Finding the share of Ga replaced by Al that gives GaInS2 (single layer) a chosen lattice parameter a

This search looks for the share of Ga replaced by Al that gives GaInS2 (single layer) a lattice parameter a of 3.679 Å ± 0.001 Å. The runs are made with PBEsol in GPAW 26.7.0. Runs are possible only at 0, 33.3, 66.7 and 100 %.

A first calculation at 33.3 % yields 3.695 Å. The value is too high. A single run gives no direction, so the next try is at 66.7 %. The result is 3.688 Å. The result is still short of the target, though it moved the right way. The next run, at 100 %, gives 3.678 Å. This meets the target of 3.679 Å. The search took three runs.